Progress report: searching crystals that contain tellurium for a given minimum direct gap

This search covers 14 crystals that contain tellurium. The target is a minimum direct gap of 1.48 eV, with a tolerance of 0.07 eV, and I calculate the candidates singly with PBEsol in VASP.

The following table lists the known mean atomic mass for each candidate.

| candidate | mean atomic mass (u) |
|---|---|
| K2HgSnTe4 (I-42m) | 113.49 |
| Y2TeO2 (I4/mmm) | 67.48 |
| Zn2Cd2Te3S (Cm) | 96.30 |
| Pb5Te2SeS2 (I4mm) | 143.43 |
| Y2BeAs2Te (P-6m2) | 77.38 |
| Zn7HgTe2Se6 (Amm2) | 86.70 |
| MgTe2 (Pa-3) | 93.17 |
| Ge4SnTe4Se (R3m) | 99.86 |
| Na2TeBr3Cl3 (R3m) | 57.74 |
| KLuTe2 (I4/mcm) | 117.32 |
| IrSbTe (P2_13) | 147.19 |
| Pb8Te7S (Pmmm) | 161.43 |
| Zn2GaCuTe4 (I-42m) | 96.80 |
| Tl3SbTe3 (R3m) | 159.67 |

I used a trend from earlier results for crystals that contain tellurium. Those with a higher mean atomic mass mostly have a smaller minimum direct gap.

The first calculation, for Pb8Te7S, gives 0.37 eV. The value is too low. So the next pick is K2HgSnTe4, whose mean atomic mass is lower, at 113.49 u. It gives 0.60 eV. Since the result is too low, I moved to Y2TeO2, whose mean atomic mass is lower at 67.48 u. The result is 2.22 eV. A straight line through the last two results puts the target at a mean atomic mass of about 88.50 u. Of the remaining candidates, Zn7HgTe2Se6 comes nearest (86.70 u), and it gives 0.62 eV. From a linear estimate over the last two runs, the mean atomic mass should be about 76.37 u. The closest remaining candidate is Y2BeAs2Te at 77.38 u, which gives 1.42 eV. This is the crystal I was looking for, so the search ends after five runs.